The biaxial strain in the (0001) plane giving Si7GeSn2 (R3m) an in-plane stress of 4.126 GPa (within 0.400 GPa) is sought. Each run uses PET-OMAD-S in UPET. Runs are available only at -3, -1.5, +1.5 and +3 %.

Start at −3 %. Result: −4.711 GPa. +1.5 % was chosen next because more stretching needs more tensile stress and the value so far is too low. It gives 2.135 GPa. Estimate by straight line: +2.8 %. Next run at +3 %: 4.012 GPa. That meets the tolerance. No further runs needed.